The volume per atom of SrAl2Si2 (P-3m1) is to be brought to 22.44 Å³, within 0.02 Å³, by adjusting the strain along [0001] under uniaxial stress. All runs use PBEsol in VASP 6.6.1. The runs were restricted to -1, 0, +1 and +2 %, and no other settings can be evaluated.

At 0 %, the initial calculation yields 22.15 Å³. At this stage the result is too low. It is known that stretching a crystal usually gives it more volume. The search therefore moves to +1 %, where the value is 22.30 Å³. On a linear estimate from the last two runs, about +1.9 % is required. The run at +2 %, closest to this, gives 22.45 Å³. With this result inside the tolerance, the search stops.